ZrO2 (Pca2_1): finding the strain along [100] under uniaxial stress that gives the wanted volume per atom

I looked for the strain along [100] under uniaxial stress that gives ZrO2 (Pca2_1) a volume per atom of 11.416 Å³, allowing 0.010 Å³ either way. The calculations use PBEsol in SIESTA. The available runs cover -2.4, -1.2, 0, +1.2 and +2.4 % and nothing in between.

My first calculation is at 0 %. It gives 11.279 Å³. With the value too low, I used what is known from physics: stretching a crystal usually gives it more volume. That pointed me to +2.4 %, and the run gave 11.410 Å³. That is within the tolerance, so I ended the search here after two runs.